At which biaxial strain in the plane normal to [111] does the shortest interatomic distance of SnTe (rock salt) reach 3.215 Å, within 0.001 Å? This section answers the question with r2SCAN calculations in the unnamed code. The runs can only be made at the following settings: 0, +0.42, +0.83, +1.25, +1.67, +2.08 and +2.5 %.

At 0 %, the first run gives a value of 3.185 Å. At this point the value is too low. It is known that stretching a crystal usually moves its atoms apart, so the search moves to +1.25 %. The result there is 3.199 Å.

The last two runs define a straight line, which crosses the target at about +2.68 %. At +2.5 %, the nearest available setting, the result is 3.214 Å. This meets the tolerance, and the search finishes.

Here is an overview of all the runs, given in the same order as they were made.

```
strain (%)	shortest distance (Å)
0	3.185
1.25	3.199
2.5	3.214
```